Which of 12 crystals that contain tantalum has a mean nearest-neighbour distance of 2.723 Å, within 0.030 Å? I worked through them one at a time with BLYP calculations in SIESTA. These are the candidates and their mean atomic mass, which I already had.

```
candidate,mean atomic mass (u)
TaAl3 (Imm2),65.5
Ta2O5 (C2/c),63.1
Ta2O5 (Pbam),63.1
LiTaO3 (P4/mbm),47.2
Li3TaO4 (Pmn2_1),33.2
TaMoN2 (P-6m2),76.2
KTaO3 (cubic perovskite),53.6
Ta3Ga (Pm-3n),153.1
NaTaO3 (cubic perovskite),50.4
ScTaO4 (P2/c),48.3
Ta2Rh (I4/mcm),154.9
TaC (rock salt),96.5
```

Among crystals that contain tantalum, a higher mean atomic mass has mostly gone with a larger mean nearest-neighbour distance in earlier results. I relied on that when picking candidates.

I began with KTaO3. Its mean nearest-neighbour distance comes out at 2.196 Å. To bring the value up, TaC is chosen for its higher mean atomic mass (96.5 u). Result: 2.263 Å. The value is too low, so Ta3Ga is tried next for its higher mean atomic mass of 153.1 u. It gives 2.702 Å. So this crystal is the answer, after three runs.